Which biaxial strain in the (001) plane gives Si2Ge (C2/m) a strain normal to the plane of 1.08 %, within 0.20 %? Runs with PBEsol in GPAW 26.7.0 are used to find it. Runs are available only at -3, -1.5, +1.5 and +3 %.

The first setting is +3 %. It gives −1.85 %.

So far the result is too low. Because a crystal that is stretched in a plane usually gets thinner across it, the search moved to +1.5 %. That run gave −0.95 %.

A straight line through the last two results meets the target near −1.9 %. The run at −1.5 % gives 0.99 %.

The target of 1.08 % is reached within the tolerance. The search ends here after three runs.